# Finding the biaxial strain in the (0001) plane that gives Ta2NbV3N6 (P-6) the wanted mean nearest-neighbour distance

At what biaxial strain in the (0001) plane does the mean nearest-neighbour distance of Ta2NbV3N6 (P-6) come to 1.997 Å (within 0.002 Å)? To find out, we ran MACE-MPA-0 calculations in MACE 0.3.16. The available settings are 0, +1, +2 and +3 %, and no others can be run.

Our first run is at 0 %, with a result of 1.986 Å.

Given that stretching a crystal usually moves its atoms apart, and with the last value too low, the search moves on to +1 %. That run gives 1.996 Å.

The target of 1.997 Å is met within the tolerance, and the search ends here.